The question taken up next concerns YS (rock salt): which thickness of a film with (001) faces gives it a mean nearest-neighbour distance of 2.698 Å, to within 0.001 Å? It is settled by calculations with PET-MAD-S 1.6 in UPET. Calculations are available at 8.3, 11.1, 13.8 and 16.6 Å and at no other settings.

A first calculation is made at 8.3 Å and returns 2.690 Å. Since the first run sat at a limit of the range and undershot, the remaining candidates all lie on one side. Of these, 11.1 Å comes next, with a result of 2.698 Å. That is close enough to the target of 2.698 Å, so no further run is needed.